Calculations with PBEsol in VASP 6.6.1 were used to determine at which strain along [100] under uniaxial stress the band gap of Sr2PbO4 (Pbam) comes to 1.506 eV, within 0.005 eV. Runs are available at -1.5, -0.75, 0, +0.75 and +1.5 % and at no other settings, which means the setting in question can only be one of these.

The first run, at 0 %, gives 1.468 eV. Since the value is too low and one run cannot indicate the direction, a second calculation is carried out at +0.75 %, with a result of 1.445 eV. A linear estimate from the last two results places the target near -1.24 %. The closest setting available is -1.5 %, where the value is 1.515 eV. Because the target lies between the values found at -1.5 % and 0 %, the next setting is -0.75 %, where the result is 1.492 eV. Here the search stops short of success: the target 1.506 eV lies between the results for -1.5 % and -0.75 %, with no setting in between, and neither result is within the tolerance. The closer one is -1.5 %, at 1.515 eV, and linear interpolation suggests about -1.21 %.